Finding a given density within crystals that contain selenium

Target: a density of 4.106 g/cm³, within 0.100 g/cm³. Candidates: 10 crystals that contain selenium. Method: r2SCAN+D4 in the unnamed code, one candidate per run.

Known mean atomic masses of the candidates:

```
candidate	structure	mean atomic mass (u)
MgSe	R3m	52
Cd4SeS3	P-43m	78
Bi2Se3	R-3m	131
Bi3SbTe3Se3	R3m	137
Bi4SeS5	Pm	108
In2CuAsSe2	I-4m2	88
CdHgTeSe	R3m	130
MgAlGaSe4	I-4	62
Zn3Cd2SeS4	I-4m2	63
Zn2Cd2SeS3	R3m	66
```

Earlier results for crystals that contain selenium show that a higher mean atomic mass mostly goes with a higher density. This guides the choice.

The first candidate is Bi2Se3, with a density of 7.419 g/cm³. A lower mean atomic mass should lower the result, so MgSe (52 u) follows and gives 3.293 g/cm³. The last two results, joined by a straight line, place the target at a mean atomic mass of about 68 u. Zn2Cd2SeS3, at 66 u, is nearest and gives 4.801 g/cm³. By a linear estimate from the last two results, the target lies near a mean atomic mass of 60 u. The closest candidate left is MgAlGaSe4 (62 u), which yields 4.114 g/cm³. The search ends here. This crystal meets the target of 4.106 g/cm³.